The question here is at which biaxial strain in the (001) plane the mean nearest-neighbour distance of TiTa2Nb2N5 (C2/m) reaches 2.1333 Å, within 0.0009 Å. We'll answer it with SevenNet-l3i5 calculations in SevenNet. Keep in mind that the choices are -1, -0.5, 0, +0.5 and +1 %. We can't do a run at any other setting.

At +1 %, the result is 2.1465 Å.

We know that stretching a crystal usually moves its atoms apart. With the current value too high, the sensible next step is +0.5 %, and that gives 2.1420 Å.

From a straight line through the last two runs, the target should be around -0.47 %. We run at -0.5 %, the nearest available setting, and get 2.1328 Å.

This is close enough to 2.1333 Å, within the tolerance, so the search is done after three runs.

All the runs we just went through are collected below, in the order they were made.

```json
[
  {"strain (%)": 1, "mean nearest-neighbour distance (Å)": 2.1465},
  {"strain (%)": 0.5, "mean nearest-neighbour distance (Å)": 2.1420},
  {"strain (%)": -0.5, "mean nearest-neighbour distance (Å)": 2.1328}
]
```